What strain along a shortest lattice vector under uniaxial stress brings Ti2Sn2SeS7 (single layer) to the wanted mean nearest-neighbour distance

Problem: find the strain along a shortest lattice vector under uniaxial stress for which the mean nearest-neighbour distance of Ti2Sn2SeS7 (single layer) is 2.4808 Å, within 0.0004 Å. Method: calculations with PET-MAD-S 1.6, carried out in UPET. Calculations can only be carried out at the following settings: 0, +0.8, +1.6 and +3.2 %.

The first run, at 0 %, gives 2.4787 Å. The value so far is too low. Since stretching a crystal usually moves its atoms apart, the next setting to try is +1.6 %, which gives 2.4826 Å. The linear estimate from the last two runs is about +0.86 %. The closest setting we can use is +0.8 %, and there the result is 2.4807 Å. That result is close enough to 2.4808 Å, and the search stops after three runs.

The table below lists every run described above, in the order in which it was made.

| strain (%) | mean nearest-neighbour distance (Å) |
|---|---|
| 0 | 2.4787 |
| 1.6 | 2.4826 |
| 0.8 | 2.4807 |